### Locating the biaxial strain in the (11-20) plane that yields a desired strain normal to the plane for Zn3TeSeS (P3m1)

We determine the biaxial strain in the (11-20) plane at which Zn3TeSeS (P3m1) attains a strain normal to the plane of 1.3 % to within 0.2 %, using PBE in GPAW 26.7.0. Calculations are available only at -3, -1.5, +1.5 and +3 %.

We start at +1.5 % and obtain -1.1 %. The value obtained so far is too low. It is known that a crystal that is stretched in a plane usually gets thinner across it, so the search moves to -3 % and obtains 2.7 %. From a straight line through the last two runs, the target lies near -1.3 %. Running at the nearest setting, -1.5 %, yields 1.3 %. No further adjustment is required, as this result meets the tolerance.